# Which of the crystals of space group R3m has the wanted density

One at a time, 13 crystals of space group R3m are calculated with r2SCAN+D3(BJ) in VASP until one has a density of 3.910 g/cm³, within 0.090 g/cm³. The table lists the mean atomic mass of each candidate, which is already known.

| candidate | mean atomic mass (u) |
|---|---|
| GeP | 52 |
| AlGa6As4N3 | 56 |
| ZnSnO3 | 46 |
| AlIn3As4 | 84 |
| GaInAs2 | 84 |
| BiAsTeSe2 | 114 |
| MoTeS | 85 |
| GaBSb2 | 81 |
| GaSe | 74 |
| GaTlTeSe | 120 |
| Sn4SeSO6 | 57 |
| Ga2SeS | 63 |
| In2Se3 | 93 |

Earlier results for crystals of space group R3m show that those with a higher mean atomic mass mostly have a higher density. This guides the choice here, though the rule is drawn from crystals of space group R3m only.

GaBSb2 is calculated first and gives 5.845 g/cm³. That is too high, so next comes a crystal with a lower mean atomic mass: GeP, at 52 u. It gives 3.971 g/cm³. That settles it: GeP, with 3.971 g/cm³, meets the target.